For BN (P6_3/mmc), the strain along [11-20] under uniaxial stress is sought at which the transverse strain equals 0.32 % to within 0.03 %. The calculations use LDA in SIESTA. The available settings are limited to -2.4, -1.2, +1.2 and +2.4 %, and no runs can be made at other values.

At -1.2 %, the first calculation yields 0.15 %. The value obtained is too low. Physically, a crystal that is stretched in one direction usually shrinks across it. The search accordingly proceeds to -2.4 %, with a result of 0.30 %. This is within the tolerance, and the search ends here.